# Search among crystals that contain germanium for a given effective hole mass

Of 10 crystals that contain germanium, the one whose effective hole mass equals 0.470 mₑ to within 0.060 mₑ is to be identified. Calculations are done singly, with rev-vdW-DF2 using VASP.

The candidates and their band gap, as obtained in earlier calculations, are as follows.

| candidate | structure | band gap (eV) |
|---|---|---|
| Ge3SnTe2S2 | Pm | 0.496 |
| TiGeO3 | P4mm | 1.630 |
| Ge4Se3S | Pmc2_1 | 0.749 |
| GeBiSbTe4 | C2/m | 0.338 |
| GeSnS2 | Pma2 | 0.628 |
| GeSn3Se4S4 | P1 | 1.127 |
| Zn2GeO3 | P3m1 | 0.700 |
| GeBi2Sb2I2 | R-3m | 0.303 |
| GePbO2 | Pc | 1.571 |
| MgGe3O4 | Amm2 | 1.244 |

In earlier work on crystals that contain germanium, crystals with a larger band gap have mostly shown a larger effective hole mass. The next candidate is chosen with this in mind.

The first calculation, for GeSnS2, yielded 0.235 mₑ.

Too low. Following the rule of thumb, Ge4Se3S was chosen next for its larger band gap of 0.749 eV, and it gave 0.370 mₑ.

The result falls short of the target. The next candidate is therefore GeSn3Se4S4, whose band gap is larger at 1.127 eV. Its result was 0.464 mₑ.

The result matches the target of 0.470 mₑ, so this is the crystal that was looked for. The search took three runs.